This section searches 8 sheets that contain chlorine for an electron affinity of 3.67 eV, with a tolerance of 0.04 eV. We compute the electron affinity of one candidate after another with LDA in GPAW 26.7.0. The geometries rest on PBEsol, with which we relax each crystal before the calculations reported here. The table below lists the band gap for every candidate, taken from earlier calculations.

```
candidate	band gap (eV)
MgCdCl4	4.23
AgBiCl4	1.38
MgCdICl3	3.37
KBiCl4	2.57
MgCdI3Cl	2.24
LiBiCl4	2.73
CdGeCl6	2.51
CrCoCl6	0.96
```

The choice of the next candidate follows a trend seen in earlier results for sheets that contain chlorine: a larger band gap mostly comes with a smaller electron affinity.

The search starts with KBiCl4. Its electron affinity is 5.01 eV. Too high a value calls for a larger band gap. With 3.37 eV, MgCdICl3 fits, and its calculation yields 3.70 eV. The result meets the target of 3.67 eV, so this crystal is the one sought.